**Matching a formation energy within crystals of space group Imm2**

Among 9 crystals of space group Imm2, one with a formation energy of -0.3381 eV/atom (tolerance 0.0400 eV/atom) is wanted. Candidates are calculated singly with r2SCAN in VASP. The table lists the volume per atom of each candidate, taken from earlier calculations.

| candidate | volume per atom (Å³) |
|---|---|
| V2SeS | 14.3 |
| Al3P2N | 16.5 |
| Zr3Ge4Sn2C | 25.7 |
| In4Cu4Se5S3 | 23.3 |
| SiGe9 | 22.5 |
| Ga5As4N | 20.1 |
| YGaCu2O4 | 13.2 |
| Na2Bi2S3O | 21.6 |
| Ga3SbAsP | 23.8 |

The choice of candidate follows a trend seen in earlier results for crystals of space group Imm2: a larger volume per atom mostly comes with a higher formation energy.

First, YGaCu2O4 is calculated, giving a formation energy of -1.9960 eV/atom. The value falls short. Ga3SbAsP, with a larger volume per atom of 23.8 Å³, is tried next and gives -0.3485 eV/atom. This crystal matches the target of -0.3381 eV/atom, and the search ends after two runs.